Looking through crystals that contain cobalt for the target net spin moment per atom

Which of 10 crystals that contain cobalt reaches a net spin moment per atom of 2.148 μB, within 0.080 μB? We compute candidates one by one using AM05 in SIESTA.

Earlier calculations supply the volume per atom of the candidates. They appear in the following table.

<table>
<tr><th>candidate</th><th>structure</th><th>volume per atom (Å³)</th></tr>
<tr><td>Co2AgRh</td><td>P3m1</td><td>12.94</td></tr>
<tr><td>CoMo</td><td>CsCl type</td><td>12.96</td></tr>
<tr><td>Fe4Co3Ni</td><td>P4/mmm</td><td>10.97</td></tr>
<tr><td>GaCo3N</td><td>Pm-3m</td><td>10.13</td></tr>
<tr><td>FeCo</td><td>CsCl type</td><td>10.93</td></tr>
<tr><td>SrCo2As2</td><td>I4/mmm</td><td>17.61</td></tr>
<tr><td>Co2NCl</td><td>P3m1</td><td>12.24</td></tr>
<tr><td>CaCoNiAs2</td><td>I-4m2</td><td>16.08</td></tr>
<tr><td>Ti2CoCu</td><td>P4mm</td><td>13.28</td></tr>
<tr><td>CoAu</td><td>R-3m</td><td>14.06</td></tr>
</table>

The choice follows a trend from earlier results: in crystals that contain cobalt, the volume per atom and net spin moment per atom mostly move in opposite directions, so a larger volume per atom points to a smaller net spin moment per atom.

We start with Ti2CoCu and get 0.098 μB. Below target, so a smaller volume per atom is next: FeCo (10.93 Å³) gives 2.203 μB. That matches 2.148 μB, and the search ends with this crystal after two runs.